Question: at which biaxial strain in the (100) plane does the volume per atom of Ta2CN (P4/nmm) reach 11.307 Å³, within 0.020 Å³? I answer it with PBE calculations in VASP. Runs are possible at 0, +1, +2 and +3 % only, so I have to work with those points.

At +3 % the first run gives 11.465 Å³. The value so far is too high. Since stretching a crystal usually gives it more volume, I moved to +1 %, which gives 11.174 Å³. A straight line through the last two runs reaches the target at about +1.9 %. The nearest available setting is +2 %, which gives 11.319 Å³. That is within the tolerance, so I stop here after three runs.

Table of all runs so far, in the order made:

| strain (%) | volume per atom (Å³) |
|---|---|
| 3 | 11.465 |
| 1 | 11.174 |
| 2 | 11.319 |